The workflow calculates the maximum atomic spin moment of 15 crystals that contain europium, one at a time. It stops when a result lies within 0.01 μB of 6.72 μB. The calculations use PBEsol in VASP.

For each candidate, the mean nearest-neighbour distance is already known from earlier calculations. The table shows these values.

| candidate | structure | mean nearest-neighbour distance (Å) |
|---|---|---|
| EuIrGe3 | I4mm | 2.57 |
| Eu2ZrTiO6 | P4/mmm | 2.12 |
| LaEuP2O8 | I-4m2 | 1.69 |
| Eu2TeS | R-3m | 2.97 |
| Eu3In4Pd4 | I-43m | 2.75 |
| CaEu | P4/mmm | 3.75 |
| SrEuGe4 | I-4m2 | 2.69 |
| Eu2TeSe | P4/mmm | 3.09 |
| SrEu | Cmmm | 3.86 |
| EuTl2 | P6_3/mmc | 3.10 |
| EuMg2Bi2 | P-3m1 | 3.00 |
| Eu2CuAgSb2 | P-6m2 | 2.86 |
| EuTiO3 | cubic perovskite | 2.10 |
| EuCoGe3 | I4mm | 2.43 |
| EuGe2 | CdI2 type | 2.70 |

The choice of candidates is guided by earlier results for crystals that contain europium. In these, the maximum atomic spin moment is mostly larger when the mean nearest-neighbour distance is larger.

The search begins with LaEuP2O8, which gives a maximum atomic spin moment of 6.03 μB. This result is too low. The next candidate therefore has a larger mean nearest-neighbour distance. It is SrEu, with a mean nearest-neighbour distance of 3.86 Å. Its result is 6.72 μB. This crystal is the one that was looked for. The search ends here.